The task is to find the strain along [110] under uniaxial stress at which BaO2 (I4/mmm) has a volume per atom of 15.958 Å³. A deviation of 0.010 Å³ is allowed. Each run is a calculation with PBEsol+D3(BJ), done in Quantum ESPRESSO 7.5. Only the following settings can be computed: -1.5, -0.75, 0, +0.75 and +1.5 %.

We start at 0 %. The result is 15.887 Å³. We have a value that is too low. It is known that stretching a crystal usually gives it more volume. This points to +1.5 % as the next setting. That run gives 16.028 Å³. The last two runs define a straight line. On it, the target lies at roughly +0.76 %. The closest setting we can use is +0.75 %, which gives 15.957 Å³. At +0.75 % we get 15.957 Å³. This is close enough to 15.958 Å³. In total we made three runs.